Among 8 crystals of space group Pca2_1, the one with a Young's modulus of 78.6 GPa is to be found, to within 7.0 GPa. The candidates are calculated one at a time in UPET with PET-OMat-S.

Before the search is started, the known values of mean nearest-neighbour distance for the candidates are listed, taken from earlier calculations.

| candidate | mean nearest-neighbour distance (Å) |
|---|---|
| MnPBr | 2.32 |
| MgZnSe2 | 2.51 |
| HfO2 | 2.07 |
| Al2SbAs | 2.54 |
| NiBiP | 2.41 |
| HfSe2 | 2.65 |
| ZrO2 | 2.08 |
| HfS2 | 2.53 |

From earlier results it is known that, for crystals of space group Pca2_1, the Young's modulus is mostly lower when the mean nearest-neighbour distance is larger. This rule, which is limited to crystals of space group Pca2_1, is followed here.

1. First, MgZnSe2 is calculated, and a value of 53.2 GPa is found.
2. A smaller mean nearest-neighbour distance should bring the value up, so NiBiP is chosen, with 2.41 Å. Its result is 75.4 GPa.

The target, 78.6 GPa, is met within the tolerance, so the search ends with this crystal after two runs.